Which of 10 films that contain lead has an electron affinity of 3.51 eV, within 0.05 eV? The electron affinity was calculated for one candidate at a time with r2SCAN in the unnamed code. The geometries were taken from an earlier relaxation performed with PBEsol. Earlier calculations provide the band gap for every candidate, as given in the following table.

| candidate | crystal structure | film | band gap (eV) |
|---|---|---|---|
| Sn2Pb3Te4Se(100) | I4mm | 4.5 Å | 1.173 |
| Ge3Pb(11-20) | P3m1 | 4.2 Å | 0.539 |
| Pb2SeS(10-10) | R-3m | 6.1 Å | 0.228 |
| SnPb4Se5(11-20) | R-3m | 4.3 Å | 1.625 |
| WPbS4(001) | I4_1/a | 3.9 Å | 1.314 |
| PbSe(110) | rock salt | 8.7 Å | 1.363 |
| Pb4TeSe2S(110) | P4mm | 6.1 Å | 1.350 |
| ZrTiPb2O6(010) | Amm2 | 16.0 Å | 2.872 |
| SiGe2Pb(11-20) | P3m1 | 10.4 Å | 0.361 |
| Pb3TeSeS(11-20) | P3m1 | 4.3 Å | 1.823 |

Within films that contain lead, the band gap and the electron affinity have mostly moved in opposite directions in earlier results, those with a larger band gap having a smaller electron affinity. The next candidate is chosen accordingly.

Starting with Ge3Pb(11-20), the result is 4.32 eV. To lower the result, a candidate with a larger band gap is needed. Pb4TeSe2S(110), at 1.350 eV, gives 3.06 eV. The last two results define a straight line. It reaches the target at a band gap of about 1.060 eV. Among those left, Sn2Pb3Te4Se(100) is closest, at 1.173 eV, and gives 3.55 eV. The value 3.55 eV obtained for Sn2Pb3Te4Se(100) satisfies the target, so no further candidates are calculated.